**Finding the share of Te replaced by S that gives PdTe2 (Pa-3) its wanted mean nearest-neighbour distance**

The task: find the share of Te replaced by S that gives PdTe2 (Pa-3) a mean nearest-neighbour distance of 2.2487 Å, within 0.0200 Å. We use PBE in Quantum ESPRESSO. The available runs use 0, 12.5, 62.5, 87.5 and 100 %, and nothing lies in between.

A first run at 62.5 % returns 2.4981 Å. The value is too high, but one run cannot tell us the direction. So we try 0 % and obtain 2.7738 Å. We reverse direction, because the last step increased the distance to the target. At 100 % we get 2.2126 Å. The runs at 62.5 % and 100 % enclose the target. A run at 87.5 %, in between, yields 2.2605 Å. This meets the target of 2.2487 Å within the tolerance, after four runs in total.